Searching crystals that contain cobalt for a target density of states at the Fermi level

We now ask which of 12 crystals that contain cobalt has a density of states at the Fermi level of 0.57 states/eV per atom, within 0.03 states/eV per atom, calculating the density of states at the Fermi level for one candidate at a time with PBEsol in VASP 6.6.1. The geometries entering these calculations come from a prior relaxation with PBE. To steer the search we use the mean atomic mass, which is already known for every candidate, as shown in the table below.

| candidate | mean atomic mass (u) |
|---|---|
| ZnCoPdPt (Pmm2) | 106.5 |
| Co2PdPtSi4 (Pm) | 66.5 |
| Al2Ga3Co5 (R-3m) | 55.8 |
| Fe5Co3Ni2 (Cmmm) | 57.3 |
| AlGaCo2 (P4/mmm) | 53.6 |
| Hf3CoNi2P3 (Amm2) | 89.4 |
| Co3Ni2Pd5 (Cmmm) | 82.6 |
| CoNi2Cu3P3 (Amm2) | 51.1 |
| CoB (Cmcm) | 34.9 |
| Fe3CoNi2P3 (Amm2) | 48.5 |
| CoNiSi4 (R-3m) | 38.3 |
| Mn3CoNi2P3 (Amm2) | 48.2 |

Within crystals that contain cobalt, earlier results show that a higher density of states at the Fermi level is mostly found together with a higher mean atomic mass, and we let this guide the choice.

For the first candidate, Co3Ni2Pd5, the density of states at the Fermi level comes to 1.43 states/eV per atom. As the last result is too high, we pick CoB, whose mean atomic mass of 34.9 u is lower, and find 0.35 states/eV per atom. A straight line through the last two results puts the target at a mean atomic mass of about 44.6 u. Of the crystals left, Mn3CoNi2P3 comes nearest, with 48.2 u, and it gives 0.50 states/eV per atom. If we draw a straight line through the last two results, the target falls at a mean atomic mass of roughly 54.4 u. The closest remaining candidate is AlGaCo2, at 53.6 u, which yields 0.53 states/eV per atom. The straight line through the two most recent results reaches the target at a mean atomic mass of about 60.8 u. Choosing the nearest remaining crystal, Fe5Co3Ni2 with 57.3 u, we find 1.09 states/eV per atom. Since the result is too high, Al2Ga3Co5 comes next. Its mean atomic mass of 55.8 u is lower. The calculation gives 0.58 states/eV per atom. Since this is within the tolerance of the target, this crystal is the one we were looking for.